To identify which of 8 films with (110) faces that contain arsenic has an ionisation energy of 5.399 eV, within 0.040 eV, candidates are calculated singly with HSE03 in VASP 6.6.1. All structures were relaxed with PBEsol before these calculations.

Earlier calculations give the following values of band gap for the candidates.

```
candidate        crystal structure                    film  band gap (eV)
GaAs(110)              zinc blende                   6.0 Å           0.60
InAs(110)                        –  9 Å, As at the surface           1.36
In2SbAs(110)                     –  9 Å, Sb at the surface           1.11
Ti2Rh2AsP(110)                   –   8 Å, P at the surface           0.39
TiRhAs(110)                      –  8 Å, As at the surface           0.44
ZnSiAs2(110)                 I-42d                   7.9 Å           0.99
In2AsP(110)                      –   9 Å, P at the surface           1.42
Ti2Rh2SbAs(110)                  –  8 Å, Sb at the surface           0.26
```

The choice of candidates follows a trend seen in earlier results for films with (110) faces that contain arsenic, where a larger band gap mostly goes with a higher ionisation energy. Candidate 1 is Ti2Rh2SbAs(110), and the result is 4.329 eV. The result is too low. The next candidate, In2SbAs(110), has a larger band gap (1.11 eV) and gives 4.721 eV. This is below the target, so the next candidate has a larger band gap: In2AsP(110), with a band gap of 1.42 eV. It gives 5.377 eV. This matches the target within the tolerance, so this crystal is the one sought.